To find which of 10 crystals of two elements has a maximum atomic spin moment of 1.450 μB within 0.090 μB, candidates are calculated one at a time with rSCAN in Quantum ESPRESSO. The calculations start from structures that had already been relaxed with PBE.

The candidates and their density of states near the Fermi level, as found in earlier calculations, are as follows.

| candidate | structure | DOS within 0.2 eV of the Fermi level (states/eV per atom) |
|---|---|---|
| NiPd | CsCl type | 1.10 |
| RuMo | CsCl type | 1.07 |
| CoPt | CsCl type | 0.80 |
| CoSi | CsCl type | 0.27 |
| Ni2Pt | Immm | 1.26 |
| NiPd | R-3m | 0.92 |
| NiPd | C2/m | 1.30 |
| FeCo | CsCl type | 0.25 |
| TiCo | CsCl type | 0.56 |
| Mn2Pt | Immm | 0.42 |

Among crystals of two elements, a higher density of states near the Fermi level has mostly gone with a smaller maximum atomic spin moment in earlier results, and the search uses this as a guide.

First, NiPd (CsCl type) is calculated. Its maximum atomic spin moment is 0.923 μB.

The value falls short of the target. Next is NiPd (R-3m), which has a lower density of states near the Fermi level (0.92 states/eV per atom), and it gives 0.949 μB.

To bring the value up, a crystal with a lower density of states near the Fermi level is chosen: TiCo, at 0.56 states/eV per atom. It gives 1.471 μB.

This crystal is the one that was looked for, so the search ends after three runs.